At what pressure does the mean nearest-neighbour distance of BP (wurtzite) reach 1.9156 Å, to within 0.0020 Å? We answer this with calculations using LDA in Quantum ESPRESSO. The setting cannot be varied freely here, because results can be obtained at 0, 2.5, 5, 7.5 and 10 GPa and at no other values.

The first run, at 0 GPa, gives 1.9404 Å. So far the value is too high. Since pressure usually brings the atoms closer together, the next setting should lie on the side that corrects this, and we therefore try 5 GPa, which gives 1.9232 Å. A straight line through the last two runs reaches the target at about 7.2 GPa. The nearest available setting is 7.5 GPa, and it gives 1.9152 Å. This falls within the tolerance, and with it the search ends after three runs in all.